We search 14 crystals that contain nitrogen for a maximum zone-centre phonon frequency without LO shift of 545 cm⁻¹, within 30 cm⁻¹. One candidate is calculated at a time, with PET-OMAD-S in UPET.

Each candidate's mean atomic mass is already known. It is listed below.

| candidate | structure | mean atomic mass (u) |
|---|---|---|
| Zr2Nb2RuN5 | R3m | 53.94 |
| YSc5N6 | P2/m | 33.14 |
| TiWN2 | P-6m2 | 64.93 |
| NaNO3 | R-3c | 17.00 |
| TiMo3N4 | P-6m2 | 48.97 |
| ZrTaNbN3 | Imm2 | 67.85 |
| Hf3Ta2N5 | C2/m | 96.74 |
| Ti2TaC2N | P-3m1 | 52.45 |
| Al3P3N8 | R-3m | 20.42 |
| Ti2WCN2 | Imm2 | 53.27 |
| AlB5Sb3N3 | Pm | 40.69 |
| Cu2BrN | P-4m2 | 55.25 |
| Hf2Mo3N5 | R-3m | 71.49 |
| TiTaN2 | I4_1/amd | 64.21 |

In earlier results for crystals that contain nitrogen, the mean atomic mass and the maximum zone-centre phonon frequency without LO shift mostly move in opposite directions. A higher mean atomic mass points to a lower maximum zone-centre phonon frequency without LO shift. This guides the search. Candidate 1 is Zr2Nb2RuN5, with a result of 626 cm⁻¹. Too high. We pick a candidate with a higher mean atomic mass, TiTaN2 (64.21 u). The result is 582 cm⁻¹. The last two results give a linear estimate: a mean atomic mass of about 72.85 u. Of the candidates left, Hf2Mo3N5 is closest, at 71.49 u. It gives 549 cm⁻¹. This is the one that was looked for. The search stops after three runs.